This search covers 10 crystals that contain zinc. It seeks a mean nearest-neighbour distance of 2.435 Å (tolerance 0.030 Å) and calculates it with r2SCAN+rVV10 in VASP 6.6.1 for one candidate at a time.

The candidates and their known mean atomic masses:

<table>
<tr><th>candidate</th><th>structure</th><th>mean atomic mass (u)</th></tr>
<tr><td>Ba2ZnWO6</td><td>Fm-3m</td><td>61.99</td></tr>
<tr><td>ZnAg</td><td>Fd-3m</td><td>86.62</td></tr>
<tr><td>ZnCuO2</td><td>P4mm</td><td>40.23</td></tr>
<tr><td>MgZn8CdSe10</td><td>Pm</td><td>72.47</td></tr>
<tr><td>MgZn2CdO4</td><td>P4mm</td><td>41.43</td></tr>
<tr><td>ZnCdGeO3</td><td>P4mm</td><td>49.74</td></tr>
<tr><td>HfZn3</td><td>Cu3Au type</td><td>93.66</td></tr>
<tr><td>CaZnO2</td><td>R3m</td><td>34.36</td></tr>
<tr><td>ZnCdSnO3</td><td>P4mm</td><td>57.42</td></tr>
<tr><td>ZnSiN2</td><td>P-6m2</td><td>30.37</td></tr>
</table>

Guide for crystals that contain zinc, from earlier results: a higher mean atomic mass mostly comes with a larger mean nearest-neighbour distance.

CaZnO2 is run first and yields 2.028 Å.

Below the target. A higher mean atomic mass is tried with ZnCdSnO3 (57.42 u), which gives 2.127 Å.

Too low. Next comes MgZn8CdSe10, with a higher mean atomic mass of 72.47 u, giving 2.454 Å.

This crystal is the one looked for, found after three runs.